Which of 11 crystals that contain indium has a band gap of 4.21 eV, within 0.20 eV, is determined by calculating the band gap for one candidate at a time with HSEsol in VASP. Structural relaxation had been carried out separately, with r2SCAN, prior to these calculations.

For every candidate, the mean atomic mass is available in advance, as listed here.

| candidate | structure | mean atomic mass (u) |
|---|---|---|
| Al2Ga3InAs6 | P3m1 | 69 |
| GaInS3 | P6_3/mmc | 56 |
| In2SnTe4 | I-4m2 | 123 |
| HfIn4Si2GeO14 | Cm | 45 |
| ScInO3 | R-3 | 42 |
| Al4In2BiAs4P | P3m1 | 73 |
| YSc3In4N8 | P3m1 | 50 |
| ZnIn2SnSb4 | Pmm2 | 113 |
| In5As4P | Cm | 90 |
| Ga2In2AsP3 | Cm | 67 |
| In2BSb2As | I-4m2 | 93 |

Earlier results for crystals that contain indium show that those with a higher mean atomic mass mostly have a smaller band gap. For crystals that contain indium, this is used to guide the choice.

The band gap of Ga2In2AsP3, taken first, comes out as 1.38 eV.

A lower mean atomic mass is sought because the last value is too low. The candidate ScInO3 (42 u) is taken and gives 4.73 eV.

By linear estimate, the target corresponds to a mean atomic mass of about 46 u. The next candidate is therefore HfIn4Si2GeO14, whose mean atomic mass is 45 u. It gives 4.13 eV.

This crystal is therefore the one sought, and the search ends after three runs.